Question: which of 10 crystals of space group Cm that contain phosphorus has a Young's modulus of 118 GPa, within 4 GPa? The Young's modulus is calculated for one candidate at a time with PET-MAD-S 1.6 in UPET 0.3.1.

Known formation energy per candidate, taken from previous calculations:

| candidate | formation energy (eV/atom) |
|---|---|
| Ta2Nb2AsP3 | -0.974 |
| K8Sb5P | -0.558 |
| Al5In2SbAsP5 | -0.526 |
| Al5SbAs3P3 | -0.449 |
| Al4In2SbAs3P2 | -0.477 |
| Ag2SbPS6 | -0.172 |
| Al3Ga3As4P2 | -0.550 |
| Al3Ga3AsP5 | -0.609 |
| Al5GaAs3P3 | -0.636 |
| Au4Pb2SbP3 | -0.057 |

Among crystals of space group Cm that contain phosphorus, those with a higher formation energy have mostly had a lower Young's modulus in earlier results. The choice follows this trend.

First run on Au4Pb2SbP3: 53 GPa.

Being below the target, this result points to a crystal with a lower formation energy. Ag2SbPS6, whose formation energy is -0.172 eV/atom, gives 20 GPa.

Ag2SbPS6 does not follow the rule of thumb: its result is further from the target. Other factors besides the formation energy play a part. Since the value is below the target, Al3Ga3As4P2 follows, with its lower formation energy of -0.550 eV/atom. It gives 106 GPa.

A straight line through the last two results puts the target at a formation energy of about -0.603 eV/atom. Nearest among those left: Al3Ga3AsP5 (-0.609 eV/atom), giving 116 GPa.

This crystal meets the target within tolerance, found after four runs. End of search.